# A search over crystals that contain silver for a given c-axis phonon-limited resistivity at 300 K

The question here is which of 10 crystals that contain silver has a c-axis phonon-limited resistivity at 300 K of 4.66 μΩ cm, within 0.40 μΩ cm. The c-axis phonon-limited resistivity at 300 K is calculated with PBEsol in the unnamed code, one candidate at a time. We already have the Drude plasma energy of each candidate from earlier calculations. I have listed them here:

| candidate | structure | Drude plasma energy (eV) |
|---|---|---|
| CuAg3 | I4/mmm | 8.9 |
| LiAg | I4_1/amd | 6.8 |
| ScAg2 | I4/mmm | 4.4 |
| Ti2AlAg | P3m1 | 2.6 |
| SrAg5 | P6/mmm | 6.4 |
| SrCuAgGe2 | I-4m2 | 5.7 |
| Ag3Sb | P-3m1 | 8.1 |
| CuAgRhIr | P3m1 | 5.8 |
| In3NiAg | P3m1 | 5.3 |
| TiGa2Ag | P4/mmm | 4.6 |

Earlier results for crystals that contain silver show that those with a higher Drude plasma energy mostly have a lower c-axis phonon-limited resistivity at 300 K, so I used that to guide the choice.

First came In3NiAg. Its c-axis phonon-limited resistivity at 300 K came out at 14.44 μΩ cm.

Too high, so the search moved to a higher Drude plasma energy. The next candidate, SrCuAgGe2 with 5.7 eV, gave 7.95 μΩ cm.

The linear estimate from the last two results is a Drude plasma energy of about 5.9 eV. The remaining candidate nearest to that is CuAgRhIr, at 5.8 eV, and it gave 12.90 μΩ cm.

With CuAgRhIr, the result went the wrong way, which shows that the Drude plasma energy doesn't decide everything. I continued the search. Since the result is above the target, I moved to a higher Drude plasma energy and took LiAg (6.8 eV), which gave 4.59 μΩ cm.

Since that is close enough to 4.66 μΩ cm, this crystal is the one the search was meant to find, and the search ends after four runs.